Which of 11 crystals of two elements has a band gap of 0.95 eV, within 0.10 eV? To answer this, MS2 calculations in VASP 6.6.1 were run for one candidate at a time. The geometries came from an earlier relaxation with rev-vdW-DF2.

For all candidates, the mean atomic mass was known beforehand:

<table>
<tr><th>candidate</th><th>structure</th><th>mean atomic mass (u)</th></tr>
<tr><td>SnO</td><td>Pmn2_1</td><td>67</td></tr>
<tr><td>PbO</td><td>Pmn2_1</td><td>112</td></tr>
<tr><td>MoSe2</td><td>P6_3/mmc</td><td>85</td></tr>
<tr><td>MgCl2</td><td>CdI2 type</td><td>32</td></tr>
<tr><td>MnCl2</td><td>CdI2 type</td><td>42</td></tr>
<tr><td>BN</td><td>P-6m2</td><td>12</td></tr>
<tr><td>PbO</td><td>Cmce</td><td>112</td></tr>
<tr><td>MoS2</td><td>P6_3/mmc</td><td>53</td></tr>
<tr><td>PbO</td><td>P4/nmm</td><td>112</td></tr>
<tr><td>BN</td><td>P6_3/mmc</td><td>12</td></tr>
<tr><td>ZnCl2</td><td>CdI2 type</td><td>45</td></tr>
</table>

The choice of candidates followed a trend seen in earlier results for crystals of two elements: where the mean atomic mass was higher, the band gap was mostly smaller.

1. The search began with MnCl2, which gave 2.55 eV.
2. Too high. A higher mean atomic mass was sought, and SnO, at 67 u, gave 1.35 eV.
3. A straight line through the two latest results set the target near a mean atomic mass of 75 u, so MoSe2, at 85 u, was calculated next. It gave 0.96 eV.

After three runs, MoSe2 gave 0.96 eV, meeting the target of 0.95 eV.